Sheets that contain phosphorus: which one has the wanted effective hole mass

We look for an effective hole mass of 0.573 mₑ, within 0.030 mₑ, among 9 sheets that contain phosphorus. One crystal is calculated at a time. The method is rev-vdW-DF2, and the program is VASP 6.6.1. The table below lists the minimum direct gap of each candidate. These values come from earlier calculations.

\begin{tabular}{lrr}
\hline
candidate & form & minimum direct gap (eV) \\
\hline
As5P & single layer & 0.4 \\
CdPTe3 & single layer & 0.7 \\
MgSnP2S6 & single layer & 2.4 \\
SiP & single layer & 2.0 \\
Ge2PBr & 2 layers & 1.2 \\
CdPSe3 & single layer & 1.6 \\
ZnPS3 & single layer & 2.5 \\
SnPS3 & 3 layers & 1.7 \\
AgBiP2Se6 & 2 layers & 1.3 \\
\hline
\end{tabular}

For sheets that contain phosphorus, earlier data link minimum direct gap and effective hole mass. A larger minimum direct gap mostly comes with a larger effective hole mass. The search follows this link.

1. For Ge2PBr, the first candidate, the effective hole mass is 0.440 mₑ.
2. The last result is too low. A larger minimum direct gap should help, so CdPSe3 (1.6 eV) is calculated. It gives 0.525 mₑ.
3. From a straight line through the last two results, the minimum direct gap should be about 1.8 eV. SnPS3, with 1.7 eV, is the nearest one left. It gives 0.564 mₑ.

This crystal meets the target. No further candidates were checked.